We look for a crystal with a band gap of 2.780 eV within 0.040 eV among 9 crystals that contain selenium. Each candidate gets its own B3PW91 calculation in VASP. The structures come from a prior relaxation with r2SCAN+D3(BJ).

For each candidate, the mean atomic mass is already known:

| candidate | structure | mean atomic mass (u) |
|---|---|---|
| SiSe2 | CdI2 type | 62 |
| WSe2 | R3m | 114 |
| WSeS | Cm | 98 |
| BeSe | P-3m1 | 44 |
| GeSnSe2S2 | P1 | 69 |
| GeSn3Se4S4 | P1 | 73 |
| Ge3SnSe4S4 | P1 | 65 |
| SnSeS | Pc | 77 |
| GeSeS | Pc | 61 |

We let earlier results guide the choice: for crystals that contain selenium, the band gap is mostly smaller where the mean atomic mass is higher.

1. GeSeS comes first. Its band gap is 2.876 eV.
2. The result exceeds the target. Next comes Ge3SnSe4S4, whose mean atomic mass is higher at 65 u, and it yields 2.795 eV.

That matches the target 2.780 eV within the tolerance, and the search stops at this crystal after two runs.